# The maximum gap near the Fermi level of zinc-doped crystals: a search for a given value

Of 12 zinc-doped crystals, the aim was to identify one with a maximum gap near the Fermi level of 2.2 eV, to within 0.1 eV. The maximum gap near the Fermi level was obtained with r2SCAN in VASP 6.6.1, candidate by candidate. Values of the distance to the site's neighbours for all candidates came from earlier calculations and are shown below.

| candidate | crystal structure | defect | mean distance to neighbours (Å) |
|---|---|---|---|
| AlGa2In2P5 | R3m | Zn-doped, cell of 30 atoms | 2.3928 |
| AlInAsP | P3m1 | Zn-doped, cell of 36 atoms | 2.4609 |
| InTlSe2 | I4/mcm | Zn-doped, cell of 32 atoms | 2.5220 |
| Al2InP3 | P3m1 | Zn-doped, cell of 24 atoms | 2.3829 |
| Si3N4 | P31c | Zn-doped, cell of 28 atoms | 1.9253 |
| P | – | Zn-doped, sheet, cell of 32 atoms | 2.2613 |
| Li3BN2 | P4_2/mnm | Zn-doped, cell of 24 atoms | 1.7538 |
| KNa2BN2 | I4/mmm | Zn-doped, cell of 30 atoms | 2.1052 |
| ScAlInN3 | P3m1 | Zn-doped, cell of 24 atoms | 2.2130 |
| Al3InSb3As | R3m | Zn-doped, cell of 32 atoms | 2.6079 |
| ScAlN2 | R-3m | Zn-doped, cell of 32 atoms | 2.1798 |
| AlGaAg2Se4 | I-4 | Zn-doped, cell of 32 atoms | 2.4348 |

Among zinc-doped crystals, earlier results had shown that a larger distance to the site's neighbours was mostly accompanied by a smaller maximum gap near the Fermi level. I used this to choose the next candidate.

Starting with Zn-doped Si3N4, the maximum gap near the Fermi level was found to be 4.6 eV.

The result was too high. A candidate with a larger distance to the site's neighbours was therefore chosen, Zn-doped AlInAsP at 2.4609 Å, and it gave 1.3 eV.

A straight line through the last two results placed the target at a distance to the site's neighbours of about 2.3148 Å. Of the remaining candidates, Zn-doped P came nearest, with 2.2613 Å, and gave 1.5 eV.

The value fell short of the target, and Zn-doped KNa2BN2, whose distance to the site's neighbours of 2.1052 Å was smaller, was calculated next. It gave 2.2 eV.

It was thus the crystal the search had aimed at, and no further candidates were examined.